The question here is which pressure gives MnNi (CsCl type) a density of states near the Fermi level of 0.86 states/eV per atom, within 0.01 states/eV per atom. We calculate the density of states near the Fermi level with PBEsol, using FLEUR. We can only run the calculations at 0, 5, 10, 15 and 20 GPa.

The first run, at 0 GPa, gives 0.77 states/eV per atom.

I start at one end of the range, and the result falls short. This leaves settings on one side only. With 5 GPa, the value becomes 0.79 states/eV per atom.

From a linear estimate based on the last two runs, we expect the target near 22.5 GPa. We run at 20 GPa, the closest available setting, and obtain 0.90 states/eV per atom.

We fit a straight line to the last two runs and find the target at roughly 14.5 GPa. Running at 15 GPa, the nearest available setting, gives 0.86 states/eV per atom.

This meets the target of 0.86 states/eV per atom within the tolerance, and the search finishes after four runs.